It was to be found which of 10 films with (11-20) faces reaches an ionisation energy of 3.3 eV, within 0.1 eV. For this, the candidates were calculated one at a time with HSE06, using VASP 6.6.1. The crystal structures had been relaxed with LDA before these calculations were made. From earlier calculations, the following values of band gap are available for the candidates:

```
candidate         crystal structure             film  band gap (eV)
Mg4Se3S(11-20)                  R3m            8.2 Å          3.962
Y2Ni2SiTe(11-20)                R3m            8.6 Å          0.405
Al3GaAsP3(11-20)                R3m            3.9 Å          2.799
Si(11-20)                  P6_3/mmc  7.6 Å, H-capped          2.353
Si2Ge2SnC(11-20)               P3m1            3.8 Å          1.198
In3AsP2(11-20)                 P3m1            4.2 Å          2.339
Al2SbAs(11-20)                  R3m           18.7 Å          1.127
InSb(11-20)                wurtzite           11.4 Å          1.460
Cd3Te2Se(11-20)                P3m1            8.9 Å          2.274
InAgAsI(11-20)                  R3m            8.6 Å          2.113
```

The candidates were chosen with the help of earlier results for films with (11-20) faces, in which a larger band gap mostly goes together with a higher ionisation energy.

For Si2Ge2SnC(11-20), the first candidate, the ionisation energy came out as 5.3 eV.

The result exceeded the target, and Y2Ni2SiTe(11-20), whose band gap was 0.405 eV, was chosen for its smaller band gap. It gave 3.2 eV.

This agrees with the target of 3.3 eV within the tolerance, and the search was concluded with this crystal. In total, two runs were made.